**Searching crystals of space group R3 that contain silicon for a target density of states near the Fermi level**

Which of these 10 crystals of space group R3 that contain silicon has a density of states near the Fermi level of 0.667 states/eV per atom, within 0.020 states/eV per atom? I calculate the density of states near the Fermi level one candidate at a time, with LDA in GPAW 26.7.0. Before computing the values, I relaxed the structures with PBEsol. The mean atomic mass of each candidate is already known:

| candidate | mean atomic mass (u) |
|---|---|
| NiIr3Si4 | 93.46 |
| V3FeSi4 | 40.13 |
| Co3PtSi4 | 60.53 |
| Co3PdSi4 | 49.44 |
| Co3NiSi4 | 43.48 |
| NiPt3Si4 | 94.53 |
| FeCo3Si4 | 43.12 |
| NiPd3Si4 | 61.29 |
| Mn3FeSi4 | 41.62 |
| Pt3RuSi3Ge | 105.40 |

For crystals of space group R3 that contain silicon, I know from earlier results that the density of states near the Fermi level is mostly lower when the mean atomic mass is higher. I pick candidates accordingly.

I begin with NiPt3Si4 and get a density of states near the Fermi level of 0.336 states/eV per atom. That is below the target. Next is Co3PtSi4, with a lower mean atomic mass of 60.53 u. Result: 0.425 states/eV per atom. Too low a result was obtained, and the next candidate, V3FeSi4, was picked for its lower mean atomic mass of 40.13 u. Its result is 0.676 states/eV per atom. This is the crystal I was looking for.